Problem: find a crystal among 8 crystals that contain fluorine with a band gap of 1.04 eV, within 0.20 eV. Method: calculate the band gap with PBEsol+D3(BJ) in SIESTA 5.4.2, candidate by candidate. The crystal structures were relaxed beforehand with r2SCAN. For all candidates, the mean atomic mass is known in advance:

| candidate | mean atomic mass (u) |
|---|---|
| BaCdPF (P4/nmm) | 75 |
| Cs3BiAs2F18 (P-3) | 46 |
| CsAsF6 (R-3) | 40 |
| BaCdAsF (P4/nmm) | 86 |
| CaF2 (Pnma) | 26 |
| CsBiF6 (R-3) | 57 |
| BaCdSbF (P4/nmm) | 98 |
| Cs3Bi2AsF18 (P-3) | 51 |

The choice is guided by earlier results for crystals that contain fluorine, in which a higher mean atomic mass mostly comes with a smaller band gap.

1. The first candidate is CaF2, with a band gap of 7.57 eV.
2. To bring the value down, we pick a crystal whose mean atomic mass is higher: BaCdSbF, at 98 u. The result is 0.35 eV.
3. The linear estimate from the last two results is a mean atomic mass of about 91 u. Of the crystals left, BaCdAsF, at 86 u, is nearest, and it gives 1.05 eV.

So BaCdAsF is the crystal we were looking for. Its value of 1.05 eV meets the target after three runs.